We want the pressure at which ZnNiPCl (I-4m2) has a density of 4.72 g/cm³. A tolerance of 0.02 g/cm³ is allowed. The runs use PBE in GPAW 26.7.0. The available settings are 0, 1.5, 3 and 6 GPa. No other values can be run.

First run: 0 GPa. Result: 4.64 g/cm³. We try 3 GPa next, because the value is too low and pressure raises the density. The run gives 4.80 g/cm³.

The last two runs define a straight line. It meets the target at roughly 1.5 GPa. At 1.5 GPa, the nearest setting, we get 4.72 g/cm³. This is within the tolerance. The search ends after three runs.